For Sr2ZnWO6 (Fm-3m), the pressure is changed until the maximum zone-centre phonon frequency without LO shift comes to 844 cm⁻¹, within 3 cm⁻¹. Method: PBE. Program: VASP. Runs are available only at 0, 2, 4 and 8 GPa.

Run 1 at 0 GPa gives 833 cm⁻¹. The first run used the setting at the end of the range, and its value was too low. Only settings on one side remain. The next run uses 4 GPa and gives 859 cm⁻¹. By a straight line through the last two results, the target lies near 1.7 GPa. So the next run is at 2 GPa. It gives 846 cm⁻¹. This is within the tolerance. The search ends.